The volume per atom of Al2Cu (antifluorite) should come to 16.442 Å³, within 0.020 Å³. The biaxial strain in the (111) plane that achieves this is sought with PBE in GPAW 26.7.0. The available settings are -0.5, 0, +0.5 and +1 %, and nothing in between can be run.

Starting at -0.5 % yields 16.090 Å³. The value so far is too low. Since stretching a crystal usually gives it more volume, the next setting is +0.5 %. It gives 16.315 Å³.

From the last two runs, a linear estimate gives roughly +1.06 %. +1 % is the nearest setting on offer, and it yields 16.431 Å³. That is within the tolerance of the target, so the search ends.